**Finding the strain along [100] under uniaxial stress that gives Li2ZnSnS4 (I-42m) a desired volume per atom**

For Li2ZnSnS4 (I-42m), the strain along [100] under uniaxial stress is sought at which its volume per atom comes to 21.101 Å³, within 0.005 Å³, by means of r2SCAN calculations performed with VASP. Calculations are available only at -1.5, -0.75, 0, +0.75 and +1.5 %, so the answer can be given only in terms of these settings.

At 0 %, the initial run produces 21.126 Å³. It is established that stretching a crystal usually gives it more volume. As the value found up to this point is too high, the search continued at -1.5 %, where the calculation gave 21.072 Å³. A linear estimate based on the last two runs puts the target near -0.69 %. Since the closest setting available is -0.75 %, the run is made there, with a result of 21.099 Å³. This falls within the tolerance around the target of 21.101 Å³, so the search closes after three runs.

The complete sequence of runs set out above is given in the table below, from the first calculation to the last.

| strain (%) | volume per atom (Å³) |
|---|---|
| 0 | 21.126 |
| -1.5 | 21.072 |
| -0.75 | 21.099 |